Target: a uniaxial stress of -0.19 GPa for SiBr4 (P2_1/c), within 0.02 GPa. To get there, the strain along [001] under uniaxial stress is changed and each run is calculated in VASP 6.6.1 with rev-vdW-DF2. We can set up runs at -1.5, -0.75, +0.75 and +1.5 % and at no other setting.

Run 1, at +1.5 %, yields 0.16 GPa. So far the value is too high. Known from physics: more stretching needs more tensile stress. Next run uses -0.75 % and gives -0.09 GPa. On a linear estimate the target lies at about -1.65 %. The closest setting that can be run is -1.5 %: -0.19 GPa. This meets the target of -0.19 GPa. Search ends.